The mean nearest-neighbour distance of crystals that contain rubidium: finding a match to a target

The task: find which of 11 crystals that contain rubidium reaches a mean nearest-neighbour distance of 2.95 Å, within 0.04 Å, calculating one candidate at a time with PET-OMat-S in UPET 0.3.1. For all candidates the mean atomic mass is known beforehand:

| candidate | structure | mean atomic mass (u) |
|---|---|---|
| RbGa3 | I-4m2 | 74 |
| RbLaSe2 | R-3m | 96 |
| RbTlCl3 | Fm-3m | 79 |
| RbKMn2F6 | Fm-3m | 35 |
| Rb3TaSe4 | I-42m | 94 |
| CsRbTl2Cl6 | F-43m | 84 |
| CsRbSnI6 | F-43m | 122 |
| Rb6BiAs | P4/mmm | 100 |
| Rb2NaRhF6 | Fm-3m | 41 |
| Rb2LiSbI6 | Fm-3m | 106 |
| CsRbB2C14 | Imm2 | 23 |

The choice is guided by earlier results for crystals that contain rubidium: where the mean atomic mass is higher, the mean nearest-neighbour distance is mostly larger as well.

The search starts with Rb6BiAs: 3.83 Å. The value is too high, so Rb2NaRhF6 is tried next for its lower mean atomic mass of 41 u. It gives 2.25 Å. Linear estimate from the last two results: a mean atomic mass of about 67 u. Next is RbGa3, nearest at 74 u, giving 2.85 Å. The last two results, joined by a straight line, suggest a mean atomic mass of about 80 u. Among the rest, RbTlCl3 (79 u) is nearest. It gives 2.94 Å. This is the crystal that was looked for, and the search ends.